Locating a chosen minimum direct gap among crystals of three elements

This search looks for a minimum direct gap of 2.67 eV, within 0.09 eV, among 8 crystals of three elements. Each candidate is calculated in turn with mBJ in VASP. The crystal structures were relaxed beforehand with PBE.

The mean atomic mass is already known for every candidate, as listed below.

```
candidate,mean atomic mass (u)
GaAlAs2 (P-4m2),62
Zn2Cd3S5 (R3m),63
Si3SnO8 (C2),28
ScGaO3 (P6_3/mmc),33
ZrGeO4 (I-4m2),38
Cd2B2O5 (P-1),36
KLiTe (P4/nmm),58
SnSe2O6 (Pa-3),41
```

In earlier results for crystals of three elements, a higher mean atomic mass usually accompanies a smaller minimum direct gap. Candidates are chosen with this in mind. The first candidate is ScGaO3. Its minimum direct gap comes out as 4.92 eV. Since the value is above the target, we try KLiTe, with a higher mean atomic mass of 58 u. This gives 3.89 eV. The value lies above the target, so we move to a higher mean atomic mass. Zn2Cd3S5 has 63 u and gives 2.73 eV. The search is complete after three runs, as this crystal meets the target within the tolerance.